**Screening chlorine-doped crystals for a chosen change in volume per atom**

Which of 14 chlorine-doped crystals has a change in volume per atom of 2.31 %, within 0.20 %? To answer this, the change in volume per atom was calculated one candidate at a time using PBEsol in VASP 6.6.1. Earlier calculations provide the distance to the site's neighbours of all the candidates, and these values are collected in the following table.

```
candidate   crystal structure                      defect  mean distance to neighbours (Å)
Nb4Ag2O11                 R3c  Cl-doped, cell of 34 atoms                             2.58
Zr4CN3                   P2/m  Cl-doped, cell of 32 atoms                             2.48
TaNbN                    P31m  Cl-doped, cell of 27 atoms                             2.32
Mg3ZnTe2S2               Cmm2  Cl-doped, cell of 32 atoms                             2.83
Sn4P3                    R-3m  Cl-doped, cell of 28 atoms                             2.96
CsAgO                  I4/mmm  Cl-doped, cell of 36 atoms                             2.36
Zr2InC               P6_3/mmc  Cl-doped, cell of 32 atoms                             2.45
ZnCdSeS                  P3m1  Cl-doped, cell of 36 atoms                             2.72
Sb4AsPS4                   Cm  Cl-doped, cell of 30 atoms                             2.88
InCuO2                   R-3m  Cl-doped, cell of 28 atoms                             2.03
BaZrO3               P6_3/mmc  Cl-doped, cell of 30 atoms                             2.83
MgZnAl4O8               F-43m  Cl-doped, cell of 28 atoms                             2.38
Pb4SeS3                 Pm-3m  Cl-doped, cell of 32 atoms                             3.03
VCu3Se4                 P-43m  Cl-doped, cell of 32 atoms                             2.42
```

The choice of candidates was guided by earlier results for chlorine-doped crystals, which show that those with a larger distance to the site's neighbours mostly have a smaller change in volume per atom.

1. The search begins with Cl-doped Pb4SeS3, for which the calculation gives 0.06 %.
2. As this is too low, a crystal with a smaller distance to the site's neighbours was needed, so Cl-doped Nb4Ag2O11 (distance to the site's neighbours of 2.58 Å) came next and gave 3.63 %.
3. Drawing a straight line through the last two results, the target would be reached at a distance to the site's neighbours of about 2.75 Å, so the nearest remaining candidate, Cl-doped ZnCdSeS (2.72 Å), was calculated next and gives 2.41 %.

This meets the target of 2.31 % within the tolerance, so the search ends with this crystal after three runs.